Searching crystals that contain cobalt for a target formation energy

The question is which of 17 crystals that contain cobalt reaches a formation energy of -0.298 eV/atom, within 0.040 eV/atom. I compute the candidates one by one with PBEsol in GPAW 26.7.0.

For all candidates, the mean atomic mass is known in advance:

| candidate | structure | mean atomic mass (u) |
|---|---|---|
| CoNi2Pd3Si3 | I-4m2 | 64.4 |
| Co7Ir | Fmmm | 75.6 |
| Co2Pb3 | P-4c2 | 147.9 |
| Ti3Co3Si2Ge | P-6 | 49.9 |
| CoMoSi | half-Heusler | 61.0 |
| Co2Pd2IrSi5 | P4mm | 66.3 |
| Al2CoCu3 | R-3m | 50.6 |
| Al2CoNi | P2/m | 42.9 |
| CoNiB2 | P2_1/m | 34.8 |
| GaCo2Re | Heusler | 93.4 |
| YCoNi4 | Cmmm | 63.8 |
| MnCo2Ni | P4/mmm | 57.9 |
| Nb4Co4SiGe3 | P-43m | 71.1 |
| VCoO4 | Cmmm | 29.0 |
| AlCo2Ir | Immm | 84.3 |
| FeCoB2 | P2_1/m | 34.1 |
| CoNiSi2Ge2 | P4mm | 53.2 |

For crystals that contain cobalt, a higher mean atomic mass has mostly gone with a higher formation energy in earlier results, and this guided my choice.

I start with CoMoSi, whose formation energy comes out at -0.252 eV/atom. To bring the value down, I pick MnCo2Ni, with a lower mean atomic mass (57.9 u), and get 0.023 eV/atom. The result for MnCo2Ni moved away from the target, against the rule of thumb, so the mean atomic mass is not all that counts. I continue the search. Since the value is above the target, I choose CoNiB2, whose mean atomic mass is lower at 34.8 u. Its result is -0.380 eV/atom. Drawing a straight line through the last two results, I expect the target at a mean atomic mass of about 39.5 u. Al2CoNi, with 42.9 u, is nearest and gives -0.319 eV/atom. This is the crystal I was looking for.